The biaxial strain in the (010) plane at which SiCO4 (P2_1) reaches a target band gap

We ask at which biaxial strain in the (010) plane the band gap of SiCO4 (P2_1) reaches 6.377 eV within 0.010 eV, and answer this with PBEsol calculations in ABINIT. We compute this quantity only at 0, +0.8, +1.6 and +2.4 %.

The search begins at +1.6 %, which yields 6.397 eV. Being too high, this result needs a second run to indicate the direction. At +2.4 %, we obtain 6.343 eV. Between +1.6 % and +2.4 %, two adjacent settings, the result passes through the target of 6.377 eV without either run landing within the tolerance. The better of the two is +1.6 %, at 6.397 eV. A linear estimate puts the crossing at roughly +1.90 %.